Calculations with HISS in the unnamed plane-wave code were used to find which of 9 films that contain gallium has an electron affinity of 3.7 eV, within 0.1 eV. We calculated one candidate at a time. Before these calculations, the structures were relaxed with HSE06, which is a different method.

The table below lists the band gap of each candidate, taken from earlier calculations.

```
candidate,crystal structure,film,band gap (eV)
Ga2O3(100),Pbcn,11.0 Å,5.065
SrAlGaSe4(100),P4/nbm,3.8 Å,3.723
GaBiO3(001),Pcca,5.0 Å,4.262
GaAg2BS4(100),I-4,11.0 Å,2.543
RbGaSbH(11-20),P3m1,10.9 Å,2.111
Zn2GaNO2(100),Cmc2_1,4.8 Å,3.754
Ga2In2Te5S(010),Cm,4.2 Å,2.282
Al2Ga3SbP4(11-20),R3m,5.9 Å,0.924
Ga2GeTe(110),I-42d,4.2 Å,1.889
```

In earlier results for films that contain gallium, crystals whose band gap is larger mostly have a smaller electron affinity. We rely on this trend when selecting candidates. GaBiO3(001) was calculated first and gave an electron affinity of 2.2 eV. Since the value was below the target, we chose a crystal with a smaller band gap. The choice was RbGaSbH(11-20), at 2.111 eV, which gave 2.3 eV. The value was too low. The next candidate, Al2Ga3SbP4(11-20), has a smaller band gap of 0.924 eV, and it gave 4.8 eV. A linear estimate from the last two results places the target near a band gap of 1.446 eV. The closest remaining candidate is Ga2GeTe(110) (1.889 eV), which gave 3.7 eV. It is therefore the crystal that was looked for. The search required four runs.